# Choosing the biaxial strain in the (11-20) plane that gives Lu2YScO6 (R3) a target volume per atom

The task in this exercise is to find the biaxial strain in the (11-20) plane that brings the volume per atom of Lu2YScO6 (R3) to 14.140 Å³, to within 0.020 Å³, using PET-OMat-S as implemented in UPET. Calculations are available only at the following settings: -1, -0.5, 0, +0.5 and +1 %.

Starting at 0 %, the calculation yields 14.240 Å³. Recall that stretching a crystal usually gives it more volume. The value so far being too high, the next run takes −1 %, and the result is 14.048 Å³. The linear estimate from the last two runs is about −0.52 %. Taking the nearest setting, −0.5 %, we find 14.145 Å³. With this result inside the tolerance, the search ends after three runs.